Crystals that contain lead: selection by Young's modulus

Calculations with PBE+D3(BJ) in CP2K are made for one candidate after another, to find which of 10 crystals that contain lead has a Young's modulus of 27.1 GPa within 3.0 GPa.

Values of mean nearest-neighbour distance from prior calculations are available for all candidates:

```
candidate                  mean nearest-neighbour distance (Å)
Ba2CaPbO (P4/mmm)                                         2.84
CsPbI3 (cubic perovskite)                                 3.43
LiPb (CsCl type)                                          3.04
BaSrPb6 (Fm-3m)                                           3.58
Sr3PbO (Pm-3m)                                            2.81
Ca3PbO (Pm-3m)                                            2.62
Ba3PbO (Pm-3m)                                            2.99
SrGe2PbO6 (P4/mmm)                                        2.09
CsPbF3 (cubic perovskite)                                 2.65
GePb4C3 (P-43m)                                           2.42
```

For crystals that contain lead, previous results indicate that the Young's modulus is mostly lower where the mean nearest-neighbour distance is larger. Candidates are chosen accordingly.

The search begins with Sr3PbO. Its Young's modulus is calculated as 85.0 GPa. Since the result is too high, LiPb is chosen next for its larger mean nearest-neighbour distance of 3.04 Å. The result is 36.1 GPa. This is too high, so a crystal with a larger mean nearest-neighbour distance is taken next: CsPbI3, whose mean nearest-neighbour distance is 3.43 Å. It gives 21.0 GPa. The search ends here without a match. On the results so far and the rule guiding the search, the sought crystal should have a mean nearest-neighbour distance between 3.04 Å and 3.43 Å, but none of the untried candidates falls in that range. The nearest result was that of CsPbI3, at 21.0 GPa.